At which strain along [001] under uniaxial stress does the minimum direct gap of PbTiO3 (P4mm) reach 2.162 eV, within 0.020 eV? Calculations with RPBE in PySCF answer this. The geometries used here were relaxed with another method, PBEsol. Runs are possible only at -3.6, -2.4, -1.2 and 0 %.

Start at 0 %. The result is 2.306 eV. The first value was too high, and it came from an end setting. Only one direction is open. The next run uses -1.2 % and gives 2.202 eV. Right direction, not far enough. We continue to -2.4 % and get 2.095 eV. No setting meets the target. The settings -2.4 % and -1.2 % are neighbours, and 2.162 eV lies between their results. Neither is close enough. The nearest is -1.2 %, which gives 2.202 eV. Linear interpolation puts the target at about -1.6 %.